At which biaxial strain in the (0001) plane does the band gap of ZrSiC2 (P3m1) hit 0.48 eV, within 0.01 eV? We find out by running PBEsol calculations in GPAW. The choice is restricted to the settings we can actually run, which are -1, 0, +1 and +2 %.

Starting point: 0 %, which gives 0.37 eV. That is too low, and one run does not show which way to move, so the second run goes at -1 %. It gives 0.28 eV.

A straight line through the last two runs reaches the target at about +1.2 %. The nearest available setting is +1 %, which gives 0.47 eV. Close enough to the target of 0.48 eV, so we are done after three runs.